At which share of C replaced by Si does the volume per atom of C (diamond) come to 19.875 Å³, within 0.700 Å³? The question was answered with MEAM calculations carried out in LAMMPS 22 Jul 2025. Runs are available at 0, 50, 87.5 and 100 % and at no other settings, which means the setting in question can only be one of these.

The initial run is made at 0 % and gives 5.623 Å³. The first run sat at one end of the available settings, and its value came out too low. That left settings on one side only, so the search moved to 87.5 %, which gave 17.591 Å³.

The change went the right way but fell short, and a run further along, at 100 %, yields 19.981 Å³. Since the value is within the tolerance, the search ends at this run, having used three runs in total.